The goal is the pressure that brings the band gap of GaInP2 (Cm) to 1.273 eV, within 0.007 eV. We calculate with PBE in GPAW 26.7.0. The calculations start from structures already relaxed with PBEsol. The data set contains runs at 0, 0.5, 1, 1.5 and 2 GPa only.

The first run, at 1.5 GPa, gives 1.241 eV.

Too low, but one run leaves the direction unknown. We therefore run at 1 GPa, which yields 1.204 eV.

A straight line through the two latest runs hits the target at roughly 1.93 GPa. At 2 GPa, the nearest available setting, the result is 1.277 eV.

This value falls within the tolerance of the target, so the search ends here after three runs.

The following table records all runs from this section in the order they ran.

```
pressure (GPa)  band gap (eV)
1.5                     1.241
1                       1.204
2                       1.277
```